Calculations with PBEsol in VASP are used to find the thickness of a film with (11-20) faces at which BaCaF4 (R-3m) attains an electron affinity of 0.829 eV, to within 0.010 eV. Runs can be carried out at 4.1, 6.2, 8.3 and 10.3 Å, and at no other setting.

The first run, at 6.2 Å, gives 0.875 eV.

To learn which way to move from a value above the target, a second calculation is carried out at 8.3 Å. It gives 0.828 eV.

This satisfies the tolerance, which concludes the search.